So for BN (zinc blende), we're looking for the biaxial strain in the (001) plane where the transverse speed of sound comes out at 10.70 km/s, within 0.01 km/s. The runs are PBEsol, done in Quantum ESPRESSO 7.5. We can't pick any setting we like. We can run at -4.5, -3, -1.5 and 0 %, and only there.

We start at 0 %. That gives 10.51 km/s. Too low at the extreme setting. So we can drop that end and look only the other way. -3 % is next. The result is 10.66 km/s.

Draw a straight line through the last two runs. It hits the target at about -3.8 %. The nearest setting we can use is -4.5 %. There we get 10.70 km/s. This one is within the tolerance. So we are finished. It took three runs.